The aim is the thickness of a hydrogen-capped film with (110) faces at which GeSn (zinc blende) has a minimum direct gap of 1.812 eV, to within 0.060 eV. Calculations use PBE+D3(BJ) in VASP. Before these calculations, all structures had been relaxed with PBEsol. Runs are restricted to 4.3, 6.5, 8.6 and 10.8 Å, and the search is confined to these settings.

A first run at 10.8 Å yields 0.566 eV.

The opening run, at the extreme setting, gave a value below the target. That leaves settings on a single side, and 6.5 Å came next, with a result of 1.215 eV.

Still short of the target in the right direction, the search continues at 4.3 Å. It gives 1.851 eV.

That result is within the tolerance, and the search stops after three runs.